This part asks at which share of C replaced by B the lattice parameter a of SnC (zinc blende) comes to 5.0408 Å, with a tolerance of 0.0010 Å. To answer this, calculations were run with MACE-MPA-0+D3(BJ) in MACE. No settings other than 0, 6.25, 12.5 and 25 % can be used in the calculations.

The first run, at 6.25 %, gives 5.0189 Å. This is too low, and one run alone does not show which way to go, so a second run is made at 12.5 %. It gives 5.0257 Å.

Drawing a straight line through the last two results puts the target at about 26.4 %. The closest available setting is 25 %, and there the value is 5.0402 Å. The result is within the tolerance, so the search is complete after three runs.